Among 14 crystals that contain vanadium, we look for one with a volume per atom of 12.53 Å³ within 0.40 Å³, calculating candidates one at a time with r2SCAN in the unnamed plane-wave code.

The table gives the known mean atomic mass of each candidate.

| candidate | mean atomic mass (u) |
|---|---|
| SrVO3 (cubic perovskite) | 37.31 |
| VSi2 (P6_422) | 35.70 |
| VN (rock salt) | 32.47 |
| V2O5 (P2_1/m) | 25.98 |
| V3Au (Cu3Au type) | 87.45 |
| VSi2 (P6_222) | 35.70 |
| ZrVOs3 (cubic perovskite) | 142.57 |
| V3Ge (Pm-3n) | 56.36 |
| CsVN2 (Fd-3m) | 52.97 |
| VO2 (rutile) | 27.65 |
| VGe3 (Pm-3n) | 67.21 |
| VN2 (I4/mcm) | 26.32 |
| VAu (zinc blende) | 123.96 |
| V2O3 (corundum) | 29.98 |

Since earlier results for crystals that contain vanadium show that a higher mean atomic mass mostly goes with a larger volume per atom, the choice follows this trend.

1. The first candidate, ZrVOs3, gives 17.56 Å³.
2. The value exceeds the target, so V3Au, with a lower mean atomic mass of 87.45 u, comes next and gives 14.49 Å³.
3. A linear estimate from the last two results places the target at a mean atomic mass of about 52.26 u. The closest remaining candidate is CsVN2, at 52.97 u, which gives 17.98 Å³.
4. The result for CsVN2 moved away from the target, against the rule of thumb, so the mean atomic mass is not all that counts. The search continues. Since the result is too high, we turn to a lower mean atomic mass and take V2O5 (25.98 u). It gives 11.64 Å³.
5. Linearly, the last two results point to a mean atomic mass of about 29.77 u. Among the remaining candidates, V2O3 (29.98 u) is closest. It gives 10.00 Å³.
6. V2O3 moved away from the target despite the rule of thumb, showing that the mean atomic mass does not decide alone. The search continues. A higher mean atomic mass should raise the result, so VSi2 (P6_422) (35.70 u) is calculated next, giving 12.51 Å³.

This result is within tolerance of the target, so this is the crystal sought.